# Search of crystals of space group P6_3mc for a specified value of density

Calculations with PBEsol in VASP are carried out on 12 crystals of space group P6_3mc, one at a time, to find one with a density of 3.20 g/cm³, within 0.30 g/cm³. The following table lists the candidates and their known mean atomic mass.

| candidate | mean atomic mass (u) |
|---|---|
| HfCuSn | 120.25 |
| HfO2 | 70.16 |
| LiH | 3.97 |
| CdF2 | 50.14 |
| KBr | 59.50 |
| C | 12.01 |
| SiC | 20.05 |
| BBi | 109.89 |
| TiO2 | 26.62 |
| MgO | 20.15 |
| CsH | 66.96 |
| AlN | 20.49 |

For crystals of space group P6_3mc, previous results indicate that the density is mostly higher where the mean atomic mass is higher. The next candidate is chosen on this basis.

For HfO2, the first crystal considered, the calculation gives 8.62 g/cm³. Since the result exceeds the target, the next candidate should have a lower mean atomic mass. LiH, at 3.97 u, is selected and yields 0.75 g/cm³. A linear estimate from the two most recent results puts the target near a mean atomic mass of 24.58 u. The nearest remaining candidate is TiO2 (26.62 u), which yields 3.63 g/cm³. From the last two results, a linear estimate indicates a mean atomic mass of approximately 23.24 u. The next candidate is therefore AlN (20.49 u), with the result 3.25 g/cm³. This crystal meets the criterion, and no further candidates need to be examined.